### Ga3In2As5 (C2): finding the right share of As replaced by N for a target Young's modulus

So for Ga3In2As5 (C2), we're looking for the share of As replaced by N where the Young's modulus comes out at 196 GPa, within 7 GPa. The runs are PET-MAD-S 1.6, done in UPET. The choices are 0, 40, 60, 80 and 100 %. Those are the only settings we can run.

At 0 %, the result is 86 GPa. That's our starting point. The first run used the extreme setting. Its value came out too low. That leaves one direction. We try 60 % and get 142 GPa. We're closer, but not there yet. Keep going, to 100 %. That gives 213 GPa. Now we've bracketed it. The answer is somewhere between 60 % and 100 %. Next run: 80 %. Result: 176 GPa. Look at 80 % and 100 %. They are next to each other, and 196 GPa lies between their results. But neither is within the tolerance. 100 % is closer, with 213 GPa. If we join the two results with a straight line, we reach 196 GPa at roughly 91 %.